# Finding the biaxial strain in the (001) plane that gives CrMoO6 (Amm2) a chosen minimum direct gap

Using PBE in GPAW 26.7.0, we search for the biaxial strain in the (001) plane at which the minimum direct gap of CrMoO6 (Amm2) comes to 1.968 eV, allowing a deviation of 0.006 eV. The crystal structures used here come from an earlier relaxation with PBEsol. The setting must come from the list 0, +1.2, +2.4 and +3.6 %, as these are the only values at which a run is possible.

We start the search at +1.2 %, which gives 2.017 eV.
We are above the target but cannot yet tell which way to move, so we calculate at +3.6 % as well. This gives 1.914 eV.
Drawing a straight line through the last two results, we expect the target at about +2.3 %. The nearest setting we can use is +2.4 %, which yields 1.966 eV.
With this value inside the tolerance, the search stops. It takes three runs in all.